Target: a uniaxial stress of -3.05 GPa (tolerance 0.30 GPa) for Nb4AsP3 (Pmm2), adjusted through the strain along [010] under uniaxial stress. Method: SevenNet-l3i5, SevenNet 0.13.0. The computed settings are restricted to -1.5, -0.75, +0.75 and +1.5 %.

The search starts at +1.5 %, with a result of 2.92 GPa. It is known that more stretching needs more tensile stress. As the value so far is too high, the next run used -0.75 % and yielded -1.50 GPa. Drawing a straight line through the last two points places the target at about -1.54 %. The run at -1.5 %, the nearest available setting, gives -3.00 GPa. This meets the target within the tolerance, so the search terminates.